The question for AlGa2In2Sb5 (Cm) is which share of Sb replaced by As puts its formation energy at -0.292 eV/atom, allowing 0.009 eV/atom either way. We find out with MACE-MPA-0 calculations in MACE. Calculations were possible only at 0, 40, 60, 80 and 100 %.

Our first run is at 60 %, and it comes out at -0.241 eV/atom. The value is above the target. With only one run we cannot tell which direction helps, so we try 0 % as well, which gives -0.141 eV/atom.

The last change took us further from the target, so 80 %, on the other side, comes next. It gives -0.273 eV/atom. The straight line through the last two points meets the target at roughly 92 %. At 100 %, the closest available setting, the result is -0.318 eV/atom. Between the neighbouring settings 80 % and 100 %, the result passes from one side of -0.292 eV/atom to the other, yet neither value is within the tolerance. We therefore keep 80 %, which gives -0.273 eV/atom. A straight line through the two results suggests that the target would be met at about 88 %.